The aim is to find, among 11 crystals of the CsCl type, one with a Fermi velocity of 5.2 ×10⁵ m/s, within 0.5 ×10⁵ m/s. Candidates are calculated one after another with r2SCAN+rVV10 in VASP. The structures come from an earlier relaxation with r2SCAN. The mean atomic mass of every candidate is known beforehand:

| candidate | mean atomic mass (u) |
|---|---|
| CdAg | 110.1 |
| MgPt | 109.7 |
| FeSi | 42.0 |
| WMo | 139.9 |
| AlRu | 64.0 |
| TiMo | 71.9 |
| TiFe | 51.9 |
| CdAu | 154.7 |
| SiSn | 73.4 |
| TiRu | 74.5 |
| ScAg | 76.4 |

In crystals of the CsCl type, as earlier results show, the Fermi velocity mostly rises with the mean atomic mass: a higher mean atomic mass goes with a higher Fermi velocity. This guides the search. The first calculation, for CdAg, gives 15.6 ×10⁵ m/s. The result is above the target. A crystal with a lower mean atomic mass is next, FeSi at 42.0 u, and it gives 1.7 ×10⁵ m/s. By a linear estimate from the last two results, the target lies near a mean atomic mass of 59.1 u. The closest candidate left is AlRu (64.0 u). It gives 5.8 ×10⁵ m/s. A straight line through the last two results puts the target at a mean atomic mass of about 60.8 u. Of the remaining candidates, TiFe comes nearest, with 51.9 u, and gives 5.3 ×10⁵ m/s. This crystal is the one that was looked for, and the search ends after four runs.